## Search among films with (10-10) faces for a wanted electron affinity

Here the question is which of 12 films with (10-10) faces reaches an electron affinity of 1.30 eV within 0.10 eV, answered by calculating one candidate at a time with PBEsol in VASP. From earlier calculations, the band gap is already known for every candidate. These values are collected below.

| candidate | crystal structure | film | band gap (eV) |
|---|---|---|---|
| Pb4SeS3(10-10) | R-3m | 3.6 Å | 0.75 |
| YAuO2(10-10) | P6_3/mmc | 9.2 Å | 2.59 |
| AlIn3N4(10-10) | – | 12 Å, Al at the surface | 0.48 |
| Zn6As3BrCl2(10-10) | P31m | 12.3 Å | 0.63 |
| Cs2ScCoBr6(10-10) | P-3m1 | 6.6 Å | 0.94 |
| Ga4BN5(10-10) | – | 14 Å, B at the surface | 1.88 |
| NaLi2H3(10-10) | P-3m1 | 13.1 Å | 2.75 |
| AlN(10-10) | wurtzite | 8.1 Å | 2.58 |
| AlGaCu2O4(10-10) | P-3m1 | 7.6 Å | 0.92 |
| SiGe3(10-10) | P6_3mc | 13.7 Å, H-capped | 0.56 |
| AlGa5N6(10-10) | P31m | 9.5 Å | 2.05 |
| ZnO(10-10) | wurtzite | 8.4 Å | 0.99 |

In earlier results for films with (10-10) faces, a larger band gap usually came with a smaller electron affinity. Candidates were selected with this in mind.

The first candidate is YAuO2(10-10), with a calculated electron affinity of 2.80 eV. Too high. A crystal with a larger band gap is chosen, NaLi2H3(10-10) (2.75 eV), and gives 1.31 eV. This matches 1.30 eV within the tolerance, and the search ends with this crystal.